A crystal with the wanted mean nearest-neighbour distance among crystals of space group P-3m1

This report tracks a search among 11 crystals of space group P-3m1 for a mean nearest-neighbour distance of 2.50 Å within 0.02 Å, using rigid-ion Morse in LAMMPS, one candidate per run. For guidance, the table gives the mean atomic mass of every candidate, already known.

\begin{tabular}{lr}
\hline
candidate & mean atomic mass (u) \\
\hline
SnSiO4 & 35 \\
Mg3ZnO4 & 25 \\
Mg5ZnO6 & 24 \\
Sr3Ti2SnO9 & 41 \\
Ba2MgO3 & 58 \\
BaSr2O3 & 60 \\
BaSr2ZrTi2O9 & 43 \\
CoNi5O6 & 37 \\
Ca5ZnO6 & 30 \\
Sc2O3 & 28 \\
Li2ScAlO4 & 19 \\
\hline
\end{tabular}

In earlier results for crystals of space group P-3m1, the mean nearest-neighbour distance is mostly larger where the mean atomic mass is higher. This is used to pick candidates.

Sr3Ti2SnO9 comes first and gives 2.13 Å.

Since the value is too low, we pick BaSr2O3, whose mean atomic mass is higher at 60 u. The result is 2.61 Å.

A straight line through the last two results meets the target at a mean atomic mass of about 56 u, so we calculate Ba2MgO3, the nearest remaining at 58 u, and get 2.49 Å.

That matches the target of 2.50 Å, so this crystal is the one sought. The search ends after three runs.